Calculations with PET-OMat-S in UPET are used to find at which strain along [0001] under uniaxial stress the uniaxial stress of HfTiNbN3 (P-3m1) equals -4.216 GPa, within 0.800 GPa. Calculations are available only at -3, -1.5, +1.5 and +3 %.

At +1.5 %, the first calculation gives 3.824 GPa. So far the value is too high. It is known that more stretching needs more tensile stress, and this points to -3 % as the next setting. The calculation there gives -7.806 GPa. A straight line through the last two runs reaches the target at about -1.6 %. The nearest available setting is -1.5 %, which gives -3.788 GPa. Since the value is now within the tolerance, no further runs are needed. The search took three runs in all.

Each of the runs described so far appears in the table below, in the order in which it was carried out.

| strain (%) | uniaxial stress (GPa) |
|---|---|
| 1.5 | 3.824 |
| -3 | -7.806 |
| -1.5 | -3.788 |